This entry searches 9 crystals that contain aluminium for a Young's modulus of 217.78 GPa. A deviation of 6.00 GPa is accepted. Each candidate is calculated in turn with PBE in VASP. The following table shows the formation energy for each candidate. The values come from earlier calculations.

```
candidate    structure  formation energy (eV/atom)
AlGaInN3          Pmm2                      -0.553
Al2GaSb2As          Pm                      -0.230
Al3InSbAsP2       Pmm2                      -0.360
YSc2AlN4        P4/mmm                      -1.543
Al4SbAs2P          R3m                      -0.397
AlGaCu2O4        P-3m1                      -1.689
Al2SbAs           Pmm2                      -0.299
Al3FeCo4         Im-3m                      -0.464
Al6As5P           P31m                      -0.505
```

For crystals that contain aluminium, the formation energy and the Young's modulus tend to move in opposite directions. A higher formation energy usually means a lower Young's modulus. The search uses this pattern.

The first candidate is YSc2AlN4. Its Young's modulus comes out as 321.81 GPa.

This is above the target. The next candidate should have a higher formation energy. The choice is Al6As5P (-0.505 eV/atom), which gives 99.89 GPa.

The result falls short. Next comes AlGaInN3, with a lower formation energy of -0.553 eV/atom. The calculation gives 220.87 GPa.

This crystal is the one that was looked for.